We have 10 crystals of four elements and want the one whose formation energy is -1.03 eV/atom, give or take 0.10 eV/atom. Using PBEsol in VASP, we compute the formation energy candidate by candidate.

Earlier calculations give us the volume per atom of every candidate, listed below.

| candidate | structure | volume per atom (Å³) |
|---|---|---|
| GaCuTeO | P3m1 | 18.1 |
| Al2GaBN4 | Pmm2 | 9.4 |
| KHf2BiO6 | Amm2 | 13.9 |
| AgSbTeO | P3m1 | 21.1 |
| Cu3Ag7Pd2Sn4 | Pm | 16.7 |
| Zn3CdHg2O6 | Cm | 14.1 |
| YInPt2P | P4/nmm | 19.1 |
| Ba2TiSnO6 | P4/mmm | 13.4 |
| La2NiPdSi4 | Amm2 | 18.5 |
| ZrVCN | P3m1 | 10.6 |

We can use a trend from earlier results. For crystals of four elements, the formation energy is mostly higher where the volume per atom is larger. Our first calculation, for KHf2BiO6, gives -2.79 eV/atom. The value is too low. Going to a larger volume per atom, the next candidate is AgSbTeO at 21.1 Å³, giving -0.15 eV/atom. Drawing a straight line through the two latest results, we expect the target near a volume per atom of 18.7 Å³. We take La2NiPdSi4 (18.5 Å³) and get -0.76 eV/atom. The last two results, joined by a straight line, suggest a volume per atom of about 17.3 Å³. Nearest among the rest is Cu3Ag7Pd2Sn4 with 16.7 Å³, and it comes out at -0.09 eV/atom. Cu3Ag7Pd2Sn4 does not follow the rule of thumb, as its result lies further from the target. So the volume per atom alone does not settle it, and we continue. Since the result is above the target, we pick Zn3CdHg2O6, with a smaller volume per atom of 14.1 Å³. Result: -0.97 eV/atom. This crystal meets the target, and we stop after five runs.